Calculations in tblite with GFN1-xTB give the change in volume per atom of one candidate at a time. The search covers 9 point defects in crystals that contain aluminium. The target is 1.7 %, within 0.1 %.

We start from earlier calculations. They give the following distance to the site's neighbours for the candidates.

```
candidate    crystal structure                      defect  mean distance to neighbours (Å)
AlAs               zinc blende                     3.7% Bi                             2.57
Al3Ga3SbAs5               P3m1                    16.7% Ge                             2.49
AlGaIn3P5                  R3m                    16.7% Pb                             2.71
Al2Ga2InAs5                R3m  Si-doped, cell of 30 atoms                             2.36
Al4Ga3As7                  R3m  Sn-doped, cell of 42 atoms                             2.69
AlGa2InP4                P-42m  Hg-doped, cell of 32 atoms                             2.62
AlIn6As2P5                 R3m                    16.7% Si                             2.40
AlGa3As3P                 Amm2                    16.7% Cd                             2.62
AlGaIn2P4                  R3m                    6.25% Te                             2.80
```

Earlier results for point defects in crystals that contain aluminium show a trend. Those with a larger distance to the site's neighbours mostly have a larger change in volume per atom. This guides the choice. The search begins with AlGaIn2P4 with 6.25% Te. It gives 2.5 %. Above target, so the search turns to a smaller distance to the site's neighbours. AlGaIn3P5 with 16.7% Pb has 2.71 Å and gives 1.8 %. It meets the tolerance. This crystal is the answer, found after two runs.